### Finding a crystal with the required ionisation energy among films that contain gallium

The ionisation energy is to be 8.9 eV, within 0.1 eV, for one of 9 films that contain gallium. Candidates are calculated singly with LDA, using Quantum ESPRESSO.

The following table lists the band gap for each candidate, taken from earlier calculations.

\begin{tabular}{lrrr}
\hline
candidate & crystal structure & film & band gap (eV) \\
\hline
Ga3As2N(11-20) & P3m1 & 3.7 Å & 2.065 \\
AlGaInAs3(11-20) & P3m1 & 8.1 Å & 1.007 \\
AlGaO3(001) & C2/m & 5.5 Å & 2.119 \\
Li3AlGa2O6(100) & C2/m & 4.3 Å & 2.229 \\
Ga2In2As3P(11-20) & R3m & 10.2 Å & 0.737 \\
GaCuSe2(110) & I-42d & 5.9 Å & 0.524 \\
GaAlP2(11-20) & P3m1 & 9.6 Å & 1.562 \\
RbGaF4(100) & – & 7 Å, F at the surface & 5.384 \\
Al2GaInO6(10-10) & P-3m1 & 10.9 Å & 1.706 \\
\hline
\end{tabular}

We are guided by earlier results for films that contain gallium: where the band gap is larger, the ionisation energy is mostly higher as well.

The calculation for Al2GaInO6(10-10), taken first, gives 6.2 eV. The value is too low. Moving to a larger band gap, Li3AlGa2O6(100) (2.229 eV) gives 5.2 eV. The result for Li3AlGa2O6(100) moved away from the target, against the rule of thumb, so the band gap is not all that counts. The search continues. Since the value falls short of the target, we choose a larger band gap: RbGaF4(100) (5.384 eV), which gives 8.9 eV. We have found the crystal matching 8.9 eV, after three runs.